## A step-by-step search among films with (110) faces that contain boron for a target work function

The target is a work function of 5.110 eV, with a tolerance of 0.040 eV. There are 10 films with (110) faces that contain boron to choose from. We calculate them one at a time, with PBEsol in the unnamed code.

Before we start, let us look at what is known. Earlier calculations provide the mean nearest-neighbour distance of each candidate. The table lists them.

| candidate | crystal structure | film | mean nearest-neighbour distance (Å) |
|---|---|---|---|
| ZnAlIr4B4(110) | C2/m | 8.5 Å | 2.158 |
| RuOsB4(110) | Pmm2 | 12.2 Å | 1.909 |
| NdB6(110) | Pm-3m | 8.7 Å | 1.844 |
| Fe2CoNiB2(110) | Fmm2 | 5.3 Å | 2.033 |
| Th3B2C3(110) | P2/m | 7.8 Å | 2.022 |
| FeCoB(110) | Fmmm | 3.6 Å | 1.957 |
| AlGa2BN4(110) | – | 8 Å, B at the surface | 1.867 |
| EuB6(110) | Pm-3m | 14.6 Å | 1.848 |
| HfVB2(110) | Pmn2_1 | 8.2 Å | 2.019 |
| MoB4(110) | Immm | 7.6 Å | 1.823 |

For films with (110) faces that contain boron, a larger mean nearest-neighbour distance mostly goes with a smaller work function. Earlier results show this. It helps us pick the next candidate.

We start with ZnAlIr4B4(110). The calculation gives 4.903 eV. The value lies below the target. The next candidate should have a smaller mean nearest-neighbour distance. Fe2CoNiB2(110) has 2.033 Å, and it gives 4.634 eV. With Fe2CoNiB2(110), we got further from the target. The rule of thumb did not work here. Other things besides the mean nearest-neighbour distance matter. The search goes on. Since the value lay below the target, the next candidate was FeCoB(110), which has a smaller mean nearest-neighbour distance of 1.957 Å, and its calculation returned 4.513 eV. Here the rule of thumb fails. FeCoB(110) moved us away from the target. The mean nearest-neighbour distance does not explain everything. We continue. We are below the target, so we go to AlGa2BN4(110), whose mean nearest-neighbour distance is smaller at 1.867 Å. This gives 5.090 eV. This crystal fits. The search is over.